Here the question is at what strain along [010] under uniaxial stress the minimum direct gap of Y2ScAlN4 (C2/m) comes to 1.15 eV within 0.01 eV, and it is answered by PBEsol calculations run in Quantum ESPRESSO. Runs are restricted to -1, 0, +1 and +2 %.

A value of 1.18 eV is obtained in the first run, at +1 %. To see which way to move from a value that is too high, the setting is changed to −1 %, where the result is 1.12 eV.

The linear estimate based on the last two runs is about 0.0 %. Running at the nearest available setting, 0 %, yields 1.15 eV. With this value inside the tolerance, the search is complete.